## Screening crystals of space group P6/mmm that contain boron for a specified mean nearest-neighbour distance

Out of 11 crystals of space group P6/mmm that contain boron, I looked for one with a mean nearest-neighbour distance of 2.25 Å, within 0.01 Å. Each candidate was calculated in turn using PBEsol in VASP 6.6.1. Below is a table of the candidates with their mean atomic mass, which is already known.

| candidate | mean atomic mass (u) |
|---|---|
| YCo4B | 56 |
| LuCo4B | 70 |
| YCo3B2 | 48 |
| GdCo3B2 | 59 |
| LuIr3B2 | 129 |
| AgPt3B | 141 |
| LiPt3B | 121 |
| Hf3AlB8 | 54 |
| ZrCo3B2 | 48 |
| TaMn2B6 | 40 |
| TaMo2B6 | 49 |

Previous results indicate that, for crystals of space group P6/mmm that contain boron, those with a higher mean atomic mass tend to have a larger mean nearest-neighbour distance as well. I used this to select the candidates.

The first candidate is Hf3AlB8, and its mean nearest-neighbour distance comes out as 2.01 Å.

The result falls short of the target, so LiPt3B was chosen for its higher mean atomic mass (121 u). It gives 2.25 Å.

Since this is within the tolerance, the search ended here with the crystal that was being looked for, having needed two runs.